For CdGeO3 (R-3c), the biaxial strain in the (0001) plane is varied until the effective hole mass equals 1.894 mₑ within 0.010 mₑ. Each run is an r2SCAN calculation in VASP. The set of permitted settings is -2, -1, 0, +1 and +2 %. Runs outside this set are not possible.

Starting at 0 %, the calculation gives 1.939 mₑ. This is above the target. One run does not show which direction to go, so a second run is made at -1 %. It gives 1.869 mₑ. The results for the adjacent settings -1 % and 0 % enclose 1.894 mₑ, yet each lies outside the tolerance. The closest result belongs to -1 % and amounts to 1.869 mₑ. Joining the two results by a straight line gives an estimate of about -0.6 % for the target.